# Lattice parameter c of Rb12IBr10Cl (C2/m) as a function of pressure

At which pressure does the lattice parameter c of Rb12IBr10Cl (C2/m) reach 11.42 Å, within 0.03 Å? r2SCAN calculations in VASP are used to find out. Only 0, 1.5, 3 and 4.5 GPa can be used as settings for the runs.

Starting from 0 GPa gives 11.69 Å. The search moves to 3 GPa, because the value is too high and pressure usually shortens the lattice parameters. The result there is 11.21 Å. The last two runs, joined by a straight line, point to about 1.7 GPa. At 1.5 GPa, the nearest setting available, the result is 11.42 Å. That matches the target of 11.42 Å within the tolerance, and the search stops here.